## Finding the pressure that gave BaZrO3 (cubic perovskite) a set volume per atom

The question was at which pressure the volume per atom of BaZrO3 (cubic perovskite) came to 14.122 Å³, within 0.080 Å³. This was answered by rigid-ion Morse calculations in LAMMPS. The runs were limited to 0, 3, 6 and 12 GPa. No other settings were possible.

A first calculation at 0 GPa gave 14.778 Å³. Since the value was too high and pressure lowers the volume per atom, the setting was moved to 6 GPa. That run gave 14.331 Å³. Right direction, too short a step. Continued to 12 GPa: 13.955 Å³. The search ended without a match. The target, 14.122 Å³, lay between the results for 6 GPa and 12 GPa, two neighbouring settings, yet both missed it by more than the tolerance. 12 GPa came closest at 13.955 Å³. Linear interpolation put the target at roughly 9.3 GPa.